**A hunt through crystals that contain zinc for a given minimum direct gap**

We have 11 crystals that contain zinc and want one with a minimum direct gap of 0.228 eV, give or take 0.050 eV. Each candidate gets its own PW91 calculation in GPAW. We take the structures as relaxed with LDA and do not relax them again.

We already know the mean atomic mass for all candidates. Here are the values.

| candidate | structure | mean atomic mass (u) |
|---|---|---|
| MgZn4CdO6 | R3 | 41.19 |
| ZnSiN2 | R3m | 30.37 |
| Zn6TeSe5 | R3 | 76.23 |
| ZnCdHgS3 | Imm2 | 79.09 |
| ZnSnO3 | C2/m | 46.42 |
| Sc2ZnSiO6 | I4/m | 27.94 |
| ZnCdHgSe3 | Imm2 | 102.55 |
| ZnCdHgTe3 | Imm2 | 126.86 |
| MgZnSe2 | R3m | 61.91 |
| Zn4CdSnO6 | R3 | 49.05 |
| ZnIn2SiO6 | I4/m | 41.91 |

Earlier data on crystals that contain zinc suggest that the mean atomic mass and the minimum direct gap move apart: a higher mean atomic mass mostly comes with a smaller minimum direct gap. The choice of candidates follows this. We begin with ZnSnO3, which gives 1.067 eV. To bring the value down, we try ZnCdHgS3, with a mean atomic mass of 79.09 u, which is higher. It returns 0.774 eV. Since the value lies above the target, we choose ZnCdHgSe3 for its higher mean atomic mass, 102.55 u. Its result is 0.221 eV. With that, the search finds its crystal and ends.